**Finding a crystal with a wanted minimum direct gap among crystals of space group Pm**

We searched 14 crystals of space group Pm for a minimum direct gap of 0.7 eV within 0.1 eV, calculating one candidate at a time with vdW-DF-cx in SIESTA 5.4.2. The known mean atomic mass of each candidate:

| candidate | mean atomic mass (u) |
|---|---|
| Mg3Zn2CdS6 | 42 |
| Sn4Se3S | 93 |
| Ge4Se3S | 70 |
| Mg4CdHgAs4 | 71 |
| Cs4ZnHgCl8 | 77 |
| BaSrTi2O6 | 42 |
| Rb4ZnHgCl8 | 64 |
| Mg4ZnCdAs4 | 57 |
| ZrHfSe3S3 | 75 |
| PtSnSe3S | 97 |
| K4ZnHgCl8 | 50 |
| LiScNbAlO6 | 27 |
| Mg4Se3S | 46 |
| Ge4TeSe3 | 82 |

Among crystals of space group Pm, a higher mean atomic mass has mostly gone with a smaller minimum direct gap in earlier results. The choice follows this.

Starting with K4ZnHgCl8, the minimum direct gap comes out as 3.1 eV. Since the value is too high, we pick Sn4Se3S with its higher mean atomic mass (93 u) and obtain 0.6 eV. The target, 0.7 eV, is met within tolerance, so the search ends with this crystal after two runs.